We want the strain along [110] under uniaxial stress that brings the mean nearest-neighbour distance of TiAl (P4/nmm) to 2.752 Å, to within 0.001 Å. Calculations with PBEsol in the unnamed code are used to find it. The available settings are 0, +1, +2 and +3 %. Calculations at any other setting cannot be requested.

At +3 %, the first calculation gives 2.727 Å. Since the first run already sat at one end of the range and fell short, the search can only continue in one direction. The next run uses +2 % and returns 2.735 Å.

Drawing a straight line through the last two results, we expect the target near -0.1 %. We run the closest available setting, 0 %, and get 2.752 Å. That is close enough to 2.752 Å to fall within the tolerance, and the search stops after three runs.